To locate the biaxial strain in the (001) plane at which Ba2CaMoO6 (Fm-3m) attains a volume per atom of 15.1 Å³ within 0.1 Å³, we performed SCAN calculations in VASP at several settings. Within the present set of calculations, the setting can take only the values -3, -1.5, 0, +1.5 and +3 %, and values in between are not accessible.

Starting at 0 %, we obtain 14.7 Å³. As the current result is too low and stretching a crystal usually gives it more volume, the search continues on the side this indicates, with +3 %. That run gives 15.4 Å³. Fitting a straight line to the last two results suggests a setting of about +1.7 %. The run at +1.5 %, which is closest to this estimate, gives 15.1 Å³. Since this falls inside the tolerance, the search ends, after three runs in total.